We search 10 crystals of space group P-62m for a density of 11.40 g/cm³ within 0.30 g/cm³, calculating each candidate separately with EAM in LAMMPS 22 Jul 2025.

The following table gives the known mean atomic mass for all candidates.

```
candidate    mean atomic mass (u)
Ti5Ta                       70.05
Mg5Pb                       54.79
ZrTi5                       55.09
FeCo5                       58.42
Pd5Mo                      104.68
TiAl5                       30.46
AlAg5                       94.39
Ti5Al                       44.39
Zr3Al3NiCu2                 60.04
Pt5Mo                      178.56
```

In earlier results, crystals of space group P-62m whose mean atomic mass is higher mostly show a density that is higher. The choice of candidates relies on this. For TiAl5, the first candidate, the calculation yields 3.00 g/cm³. Since the value is too low, we move to a higher mean atomic mass and calculate Pd5Mo (104.68 u), which yields 11.32 g/cm³. This is the crystal the search looks for, so the search stops.